**The biaxial strain in the (100) plane that gives TiFePbBiO6 (Imm2) a chosen effective electron mass**

This entry records a search for the biaxial strain in the (100) plane at which TiFePbBiO6 (Imm2) attains an effective electron mass of 1.591 mₑ to within 0.007 mₑ, using r2SCAN in VASP 6.6.1. Calculations for this entry are available only at -1.5, -1, -0.5 and 0 %.

The first run, at -1.5 %, gives 1.673 mₑ.

Too high at the extreme setting, so the next run moves inward. At -0.5 % the result is 1.589 mₑ.

This meets the target of 1.591 mₑ within the tolerance, and the search is complete.

By interpolation, a setting of about -0.524 % would give exactly 1.591 mₑ.